The aim is to find the share of P replaced by As for which ZnGeP2 (I-42d) has a volume per atom of 21.968 Å³, with a tolerance of 0.100 Å³. Each run is a calculation with PBE in the unnamed code. Calculations are available only at the following settings: 0, 25, 50, 75 and 100 %.

Starting at 100 %, we obtain 23.466 Å³. With the first run at the edge of the range and its value too high, there is just one direction left. We continue with 50 % and obtain 21.919 Å³. This meets the target within the tolerance. In total the search took two runs.